### Finding the biaxial strain in the (0001) plane that gives MoTe2 (P6_3/mmc) a chosen volume per atom

Runs with rev-vdW-DF2 in Quantum ESPRESSO are used to find the biaxial strain in the (0001) plane that brings the volume per atom of MoTe2 (P6_3/mmc) to 25.06 Å³, within 0.06 Å³. The choice is limited to -1.5, -0.75, 0, +0.75 and +1.5 %, since runs are possible only there.

The first result, at 0 %, is 25.62 Å³. The value so far is too high. Since stretching a crystal usually gives it more volume, the next setting is -1.5 %, which gives 25.08 Å³. The result is within the tolerance, and no further run is needed.